**Search among crystals that contain chlorine for a target longitudinal speed of sound**

The question was which of 14 crystals that contain chlorine has a longitudinal speed of sound of 3.869 km/s, within 0.080 km/s. We calculated the longitudinal speed of sound for one candidate at a time with PET-OMAD-S in UPET. Values of mean nearest-neighbour distance for all candidates were available from earlier calculations:

```
candidate    structure  mean nearest-neighbour distance (Å)
K4BrCl3          Pm-3m                                3.165
Sr2BN2Cl          R-3m                                2.022
K4ClF3           Pm-3m                                2.828
Cs2Cd2Br5Cl     I4/mmm                                2.921
SrHCl         P6_3/mmc                                2.597
Na2BrCl         P4/mmm                                2.890
Rb4ICl3          Pm-3m                                3.397
CaClF           P4/nmm                                2.531
BeCl2           P3_121                                2.025
Rb2BrCl         P4/mmm                                3.354
Cs3KI2Cl2       I4/mmm                                3.478
K2BrCl          P4/mmm                                3.204
BaSrCl4         P4/mmm                                3.035
K2NiCl4         P4/mmm                                2.464
```

Earlier results had shown that, for crystals that contain chlorine, the mean nearest-neighbour distance and longitudinal speed of sound mostly move in opposite directions, a larger mean nearest-neighbour distance going with a lower longitudinal speed of sound. This informed the choice. We started with K4ClF3, which gave 4.318 km/s. Too high. The next candidate, BaSrCl4, had a larger mean nearest-neighbour distance of 3.035 Å and came out at 3.860 km/s. That matched the target of 3.869 km/s, and no further crystals were checked.